## Strain along [100] under uniaxial stress as a means of fixing the mean nearest-neighbour distance of TiSiO4 (Cmmm)

The question is at which strain along [100] under uniaxial stress the mean nearest-neighbour distance of TiSiO4 (Cmmm) comes to 1.806 Å to within 0.001 Å. It is answered by calculations with MACE-MPA-0+D3(BJ) in MACE. Calculations can be carried out at the following settings only: -2.25, -1.5, -0.75 and 0 %.

At 0 % the first result is 1.818 Å.

At this stage the result is too high, and stretching a crystal usually moves its atoms apart. Setting −1.5 % is therefore run next. It gives 1.806 Å.

The value is within the tolerance, which ends the search after two runs.